Using SIESTA and revPBE, a series of runs was performed on NiB (Cmcm) to locate the pressure at which its Fermi velocity equals 4.761 ×10⁵ m/s within 0.010 ×10⁵ m/s. The geometries were taken from an earlier relaxation performed with PBEsol. Results can be obtained at 0, 3, 6, 9 and 12 GPa, but not at intermediate or further settings.

The value obtained at 0 GPa, the starting point, is 4.710 ×10⁵ m/s. The value from the first run, taken at an end of the range, was too low. Since the search cannot go further in that direction, it proceeds to 3 GPa, where the value is 4.765 ×10⁵ m/s. The tolerance is satisfied with this run, which concludes the search after two runs.